# The pressure that gives AlIn2Sb2As (Imm2) a chosen lattice parameter a

This entry finds the pressure at which the lattice parameter a of AlIn2Sb2As (Imm2) reaches 4.2883 Å, within 0.0050 Å. Calculations with LDA in GPAW supply each value. Only the settings 0, 1.5, 3 and 4.5 GPa are available for this search.

The search begins at 0 GPa, which yields 4.3545 Å. So far the result is too high, and pressure usually shortens the lattice parameters. The next run therefore uses 3 GPa and yields 4.2867 Å. This meets the target of 4.2883 Å within the tolerance, so no further run follows.